### Strain along [100] under uniaxial stress as a control on the uniaxial stress of Al2Ga2AsP3 (Pm)

My aim in this section is to find the strain along [100] under uniaxial stress at which Al2Ga2AsP3 (Pm) attains a uniaxial stress of -1.141 GPa, to within 0.200 GPa. The calculations were done with PET-OMAD-S, using UPET. The available data are limited to the settings -1.6, -0.8, +0.8 and +1.6 %.

I started the search at -1.6 %, where the value comes out as -2.348 GPa. The search has so far produced a value that is too low. As more stretching needs more tensile stress, the setting to try next is +0.8 %. Its result is 1.136 GPa.

The straight line through the previous two results meets the target near -0.77 %. I chose -0.8 % as the closest setting and obtained -1.160 GPa. This lies within the tolerance of the target, so I end the search here, after three runs.